Using VASP with PBE, we looked for the strain along [010] under uniaxial stress at which Al8AsP7 (Pmm2) attains a volume per atom of 21.384 Å³, accepting results within 0.020 Å³. Runs are available at -1, 0, +1 and +2 % and at no other settings.

The first run, at 0 %, gives 21.175 Å³. The value so far is too low. Since stretching a crystal usually gives it more volume, the next run moved to +1 %, which gave 21.280 Å³. The linear estimate based on the last two runs is about +2.0 %. Running at +2 %, the nearest setting on offer, gives 21.381 Å³. That result lies within the tolerance, and no further runs were needed. The search took three runs in total.